There are 8 crystals of space group Pnma that contain phosphorus to choose from, and the one wanted has a density of 6.980 g/cm³, to within 0.060 g/cm³. Its density is found by calculations with CHGNet 0.3.0 in the chgnet package, done for one candidate after another.

The mean atomic mass of each candidate is already known and is listed in the table below.

| candidate | mean atomic mass (u) |
|---|---|
| MnCoP | 48.3 |
| HfCoP | 89.5 |
| MnP | 43.0 |
| CrCoP | 47.3 |
| FeCoP | 48.6 |
| NaMnPO4 | 24.7 |
| FeP | 43.4 |
| NbMnP | 59.6 |

Earlier results for crystals of space group Pnma that contain phosphorus show that those with a higher mean atomic mass mostly also have a higher density. This was used to guide the choice of candidates.

The first calculation is for FeP and gives 6.350 g/cm³.

The value is too low. The next choice is therefore FeCoP, which has a higher mean atomic mass of 48.6 u, and its result is 7.489 g/cm³.

A linear estimate points to a mean atomic mass of about 46.3 u. Among the remaining crystals, CrCoP is closest (47.3 u). For it, 6.986 g/cm³ is found.

Since this lies within the tolerance, this crystal is the one being searched for.